We search 9 crystals that contain hafnium for a formation energy of -0.8519 eV/atom within 0.1000 eV/atom, calculating each candidate separately with PBEsol in VASP.

Earlier calculations supply these values of the volume per atom for the candidates:

\begin{tabular}{lrr}
\hline
candidate & structure & volume per atom (Å³) \\
\hline
HfTi2IrSi4 & Pm & 14.758 \\
NaCaHfNbO6 & F-43m & 12.846 \\
Ba4ZrHf3O12 & Im-3m & 14.436 \\
HfSiGeSnO8 & Cmmm & 10.436 \\
Zr3Hf4Sn & Pmm2 & 21.762 \\
HfNiGe2 & Pmn2\_1 & 15.631 \\
Mg4HfSnO8 & C2/m & 11.622 \\
BaHfPCl & R3m & 24.049 \\
HfInAg2 & Heusler & 18.503 \\
\hline
\end{tabular}

For crystals that contain hafnium, earlier results link a larger volume per atom to a higher formation energy in most cases, and the choice of the next candidate follows this trend.

1. HfNiGe2 comes first and gives a formation energy of -0.4342 eV/atom.
2. Since the value is too high, we move to a smaller volume per atom and calculate Ba4ZrHf3O12 (14.436 Å³), which yields -3.4668 eV/atom.
3. A linear estimate through the last two results gives a volume per atom of about 15.466 Å³ for the target. HfTi2IrSi4, at 14.758 Å³, comes closest among those left and yields -0.6985 eV/atom.

After three runs, the search stops with no crystal found. The results and the search rule place the volume per atom of the wanted crystal between 14.436 Å³ and 14.758 Å³. No untried candidate lies in this interval. The nearest value comes from HfTi2IrSi4, with -0.6985 eV/atom.